We want to find the biaxial strain in the (0001) plane at which GaAlN2 (P3m1) has a strain normal to the plane of 0.729 %, give or take 0.200 %. The runs use PBEsol in VASP. Keep in mind that calculations can be run only at -3, -1.5, +1.5 and +3 %, so the answer has to be one of these settings.

A first run at +3 % yields -1.571 %.

The result so far is too low, and a crystal that is stretched in a plane usually gets thinner across it. On that basis the search continues with -1.5 %, which returns 0.758 %.

Since this is within the tolerance, we stop here.